Our task is to find the pressure at which CuI (zinc blende) has a mean nearest-neighbour distance of 2.534 Å, within 0.006 Å. Calculations with PBEsol+U, run in Quantum ESPRESSO 7.5, will answer it. Only the settings 0, 2, 4 and 8 GPa are open to calculation, and no values in between can be tried.

The search opens with a run at 0 GPa, which gives 2.597 Å. So far the value is too high. Physics gives a clear hint here: pressure usually brings the atoms closer together. Following that hint, we move to 4 GPa and obtain 2.532 Å. That is close enough to the target of 2.534 Å, so we stop.